The task is to find, among 13 crystals of three elements, one with a bulk modulus of 137.83 GPa, to within 6.00 GPa. Each candidate needs its own PET-OMAD-S calculation in UPET.

The following table shows, for each candidate, the volume per atom that earlier calculations report.

| candidate | volume per atom (Å³) |
|---|---|
| Mg3PbSe4 (Pm-3m) | 22.8 |
| NbGeO4 (I-4m2) | 12.2 |
| Ag2AuSn (Pmm2) | 18.8 |
| Cu4I3Br (P-43m) | 25.2 |
| TiCdBi2 (R3m) | 27.8 |
| Li2InPt (F-43m) | 15.6 |
| Rb3KF4 (Pm-3m) | 21.4 |
| Zn3MoN4 (P2_1) | 12.3 |
| ZrHf3N4 (Pm-3m) | 11.5 |
| Ta2Si3Ge (Amm2) | 14.8 |
| BeAl2Rh3 (P-3m1) | 12.3 |
| MgHfBi2 (R-3m) | 26.6 |
| Sr6TiO8 (Fm-3m) | 16.4 |

We pick candidates with a simple rule that holds for crystals of three elements: a larger volume per atom usually comes with a lower bulk modulus.

For Li2InPt, the first candidate, you obtain 78.01 GPa.

Too low, so you choose NbGeO4, whose volume per atom is smaller at 12.2 Å³. The calculation gives 140.68 GPa.

That matches the target of 137.83 GPa, and the search ends after two runs.